The goal is to find the share of Ga replaced by Al that brings the density of Ga2Pt (antifluorite) to 10.6 g/cm³, with a tolerance of 0.1 g/cm³. Each run is an r2SCAN calculation in the unnamed code. In this exercise, calculations are limited to 0, 12.5, 50, 75 and 100 %.

We start at 100 % and get 8.0 g/cm³.

With 75 %, the next run gives 8.7 g/cm³. This is the only direction left, because the first run used the last setting at one end of the range and its value was too low.

Drawing a straight line through the last two results, we expect the target at about 7 %. We run at the closest available setting, 12.5 %, and get 10.3 g/cm³.

Fitting a straight line through the last two runs gives about 1 % for the target. The next run is therefore at 0 %, the nearest available setting, and gives 10.6 g/cm³.

We are within the tolerance now, so the search stops here after four runs.